# Band gap of ZrO2 (P2_1/c) as a function of share of Zr replaced by Hf

The aim is the share of Zr replaced by Hf at which ZrO2 (P2_1/c) has a band gap of 3.822 eV, within 0.020 eV. Runs with PBE in the unnamed code are used to find it. The available settings are limited to 0, 25, 50, 75 and 100 %.

At 0 %, the first result is 3.647 eV. Run one, at the end of the available range, fell short of the target. This left settings on a single side only. The next choice was 25 %, with a result of 3.700 eV. A straight line through the last two runs reaches the target at about 83 %. The nearest available setting, 75 %, gives 3.881 eV. By a straight line through the two latest values, the target lies at about 59 %. At 50 %, the nearest setting, the result is 3.810 eV. This is within the tolerance. The search ends after four runs.